Using SevenNet with SevenNet-0+D3(BJ), I determine at which pressure the density of GaInSe2 (R3m) is 5.786 g/cm³, to within 0.040 g/cm³. The set of settings I can compute is fixed to 0, 2, 4 and 6 GPa, and no other setting can be checked.

The first run, at 0 GPa, gives 5.236 g/cm³. The last run left the value too low. Given that pressure raises the density, the next setting should be 4 GPa. With it I get 5.785 g/cm³. This is close enough to 5.786 g/cm³, so no further run is needed.